Goal: find the strain along [010] under uniaxial stress at which the uniaxial stress of FeCoNiPt (Pmmm) reaches 3.761 GPa, within 0.300 GPa. Calculations with LDA in SIESTA. Only -2, -1, +1 and +2 % are open for calculation.

The first calculation, at +1 %, returns 1.777 GPa. As more stretching needs more tensile stress, a value that is too low calls for a step toward +2 %. That run gives 3.557 GPa. This result is close enough to 3.761 GPa, and the search ends.